This search goes through 12 crystals that contain vanadium to find one with a density of states near the Fermi level of 0.286 states/eV per atom within 0.050 states/eV per atom. Candidates are calculated one by one using PBEsol in GPAW 26.7.0.

Earlier calculations give the volume per atom for each of the candidates, as listed below.

\begin{tabular}{lrr}
\hline
candidate & structure & volume per atom (Å³) \\
\hline
V4WCN4 & P3m1 & 8.908 \\
TiNbV2Si4 & Pmmm & 13.762 \\
V2SiSnH2 & Pmm2 & 11.075 \\
VSnO2 & R-3m & 13.367 \\
V3Pb & Pm-3n & 15.281 \\
VPd3 & Cu3Au type & 14.186 \\
TaVMoP3 & P-6 & 14.243 \\
Zr3VC4 & Cmmm & 11.694 \\
VW3CN3 & P3m1 & 9.770 \\
TaV & R-3m & 16.041 \\
NbVO4 & I-4m2 & 11.979 \\
Ta3VWC5 & Imm2 & 10.449 \\
\hline
\end{tabular}

Within crystals that contain vanadium, earlier results link the two properties. Crystals with a larger volume per atom mostly have a higher density of states near the Fermi level, and we pick the next candidate with this in mind.

For Zr3VC4, the first crystal we try, the result is 0.354 states/eV per atom. The value is above the target, so we go to a smaller volume per atom. V2SiSnH2, with 11.075 Å³, gives 0.469 states/eV per atom. The result for V2SiSnH2 breaks the rule of thumb, a reminder that the volume per atom is not the only factor. The search continues. To bring the result down, we choose Ta3VWC5, whose volume per atom of 10.449 Å³ is smaller. Its result is 0.446 states/eV per atom. We are above the target. The next crystal, VW3CN3, has a smaller volume per atom (9.770 Å³) and gives 0.433 states/eV per atom. Since the result is too high, the next candidate should have a smaller volume per atom. We take V4WCN4 (8.908 Å³) and get 0.308 states/eV per atom. That matches the target within the tolerance, and the search ends with this crystal.